Here I looked for the strain along [1-100] under uniaxial stress that gives BiSbS3 (R3m) a transverse strain of -0.60 %, allowing a deviation of 0.10 %. All runs used MACE-MPA-0+D3(BJ) in MACE. Keep in mind that we can only run the calculations at -3, -1.5, +1.5 and +3 %, so the answer has to be one of those settings.

A first run at -3 % gives 1.09 %. The current result is too high, and a crystal that is stretched in one direction usually shrinks across it. Putting those two together, the next setting to try was -1.5 %. It gave 0.56 %.

Drawing a straight line through the last two results puts the target at roughly +1.8 %. The closest setting I could use is +1.5 %, and it gives -0.60 %. That is close enough to -0.60 %, so no further runs were needed.